Aim: find the share of As replaced by P at which LiZnAs (half-Heusler) has a shear modulus of 42.6 GPa, within 0.5 GPa. The runs use PBE in the unnamed plane-wave code. The set-up allows 0, 25, 50, 75 and 100 % only, so any answer has to come from one of these.

We begin at 0 %, which gives 40.3 GPa. Value too low on the first run, at the limit of the range. With only one side left to try, 25 % is the obvious next step. It returns 42.8 GPa. Inside the tolerance, so no further runs are needed. Two runs in all.